Which of 11 crystals of four elements has a shear modulus of 80.2 GPa, within 3.0 GPa? The shear modulus is calculated with PET-OMat-S in UPET, one candidate at a time.

The following table lists the mean nearest-neighbour distance of each candidate, taken from earlier calculations.

\begin{tabular}{lrr}
\hline
candidate & structure & mean nearest-neighbour distance (Å) \\
\hline
AlGa4P3N2 & R3m & 2.15 \\
CaLaSn5Pb & Pmm2 & 3.36 \\
Mg5HgTe5S & Cm & 2.71 \\
WMoSO9 & P2/m & 1.78 \\
Ca2MgNiO6 & P4/mmm & 2.05 \\
Al7InP4N4 & Cm & 2.05 \\
Mn2CoPdSb2 & R3m & 2.54 \\
Al5AsP3N & Imm2 & 2.27 \\
Mg2GeSnO6 & R3 & 1.98 \\
GaAuAsP & Pmm2 & 2.41 \\
Ba2SbAsS6 & Fm-3m & 2.68 \\
\hline
\end{tabular}

Since earlier results for crystals of four elements show that those with a larger mean nearest-neighbour distance mostly have a lower shear modulus, the mean nearest-neighbour distance of each candidate offered a guide to where its shear modulus would lie.

Starting with GaAuAsP, the calculation gives 15.6 GPa.

With the value too low, a candidate with a smaller mean nearest-neighbour distance follows. WMoSO9, whose mean nearest-neighbour distance is 1.78 Å, gives 118.7 GPa.

The result lies above the target. The next candidate therefore has a larger mean nearest-neighbour distance: AlGa4P3N2, at 2.15 Å, which gives 54.2 GPa.

According to a straight line through the last two results, a mean nearest-neighbour distance of about 2.00 Å should meet the target. The closest of the remaining crystals is Mg2GeSnO6, with 1.98 Å, which gives 80.9 GPa.

The crystal therefore meets the condition, and no further candidates need to be checked.